Calculations with r2SCAN+D3(BJ) in VASP were used to find the biaxial strain in the (001) plane at which the minimum direct gap of ZnS (zinc blende) came to 2.72 eV, to within 0.01 eV. Runs were available for 0, +0.8, +1.6 and +2.4 %, and only for these.

The search began at +2.4 %, which gave 2.58 eV.

Next came +0.8 %, which gave 2.71 eV. It was chosen because the first run, made at an extreme setting, had given a value that was too low, leaving settings on one side only.

This lay close enough to 2.72 eV, and the search was ended after two runs.